An elastic constant C11 of 326.24 GPa, within 10.00 GPa, is sought among 10 crystals that contain yttrium. For this purpose, the candidates are calculated individually with SevenNet at the SevenNet-l3i5 level.

Values of mean nearest-neighbour distance from earlier calculations are given below for all candidates.

| candidate | structure | mean nearest-neighbour distance (Å) |
|---|---|---|
| Y6SnPb | P4/mmm | 3.40 |
| Y2ZnPt | P4/mmm | 3.06 |
| YAgTeS | R3m | 2.84 |
| Ce2LuYO6 | P3m1 | 2.30 |
| Y6Al2O | Fm-3m | 2.58 |
| YInN2 | I4_1/amd | 2.32 |
| La2YAl3O9 | P-3m1 | 2.04 |
| YGaCu2S4 | I-4 | 2.37 |
| Sr2YNbO6 | P4/mmm | 2.21 |
| NaYGe2O6 | P4/mmm | 2.03 |

Candidates were chosen with reference to earlier results for crystals that contain yttrium, which show that a larger mean nearest-neighbour distance mostly goes with a lower elastic constant C11.

The calculation for YGaCu2S4, chosen as the first candidate, gives 72.79 GPa.

This result is too low, so a crystal with a smaller mean nearest-neighbour distance is taken next: La2YAl3O9, with a mean nearest-neighbour distance of 2.04 Å. It gives 368.25 GPa.

With the result above the target, Ce2LuYO6 is selected next for its larger mean nearest-neighbour distance of 2.30 Å. This yields 200.39 GPa.

As the value falls short of the target, a candidate with a smaller mean nearest-neighbour distance is chosen, namely Sr2YNbO6 (2.21 Å), which yields 283.11 GPa.

No further candidate was identified. On the basis of the calculated values and the rule applied throughout the search, a mean nearest-neighbour distance between 2.04 Å and 2.21 Å would be required, and no untried crystal lies in this range. The closest value obtained was 368.25 GPa, for La2YAl3O9.